## Biaxial strain in the (001) plane and the strain normal to the plane of Sr3ZrHf2O9 (P4/mmm)

The task is to find the biaxial strain in the (001) plane that brings the strain normal to the plane of Sr3ZrHf2O9 (P4/mmm) to -1.27 %. A deviation of up to 0.10 % is accepted. We use r2SCAN in VASP 6.6.1. We can compute results at -3, -1.5, +1.5 and +3 %, and at no other setting.

First, a run at -3 %. It gives 1.45 %.
The value so far is too high. It is known that a crystal that is stretched in a plane usually gets thinner across it. The next run therefore used -1.5 % and gave 0.69 %.
A straight line through the last two runs reaches the target at about +2.4 %. The nearest available setting is +3 %. It gives -1.21 %.
This matches the target within the tolerance, so the search ends after three runs.